The aim was to find the isotropic strain that brings the pressure of MgTe (zinc blende) to -1.2 GPa, within a tolerance of 0.2 GPa, on the basis of LDA calculations carried out in the unnamed code. Runs can be carried out only at -3, -2.5, -2, -1.5, -1, +0.5, +1, +1.5, +2.5 and +3 %, with no intermediate settings.

The first run, at -2 %, gives 2.7 GPa. With the current value too high, the choice of the next setting follows from the fact that compressing the lattice raises the pressure. Accordingly, +1 % is calculated next and yields -1.1 GPa. This agrees with the target of -1.2 GPa within the tolerance, and the search therefore ends here.